Target: a minimum direct gap of 10.1 eV, within 0.2 eV, from a pool of 11 crystals that contain nitrogen. Each run covers one candidate, using G0W0@PBEsol in VASP. Prior to these calculations, each structure was relaxed using PBE. Each candidate's mean atomic mass is known beforehand and given below.

\begin{tabular}{lrr}
\hline
candidate & structure & mean atomic mass (u) \\
\hline
Sc2InN3 & P-3m1 & 41 \\
InBN2 & P-4m2 & 38 \\
GaAl3N4 & Pm & 26 \\
GaAl3N4 & Pmm2 & 26 \\
InB3N4 & P-6m2 & 25 \\
InAlN2 & P-4m2 & 42 \\
GaAlN2 & Pmn2\_1 & 31 \\
AlN & zinc blende & 20 \\
Y2ScInN4 & I-4m2 & 49 \\
BN & wurtzite & 12 \\
GaAlN2 & P-6m2 & 31 \\
\hline
\end{tabular}

Among crystals that contain nitrogen, a higher mean atomic mass has mostly gone with a smaller minimum direct gap in earlier results, and the search uses this as a guide.

1. For Sc2InN3, the first candidate, the result is 3.1 eV.
2. The value lies below the target. Next is BN, whose mean atomic mass of 12 u is lower, and it gives 10.2 eV.

With this result, the crystal that was looked for is found after two runs.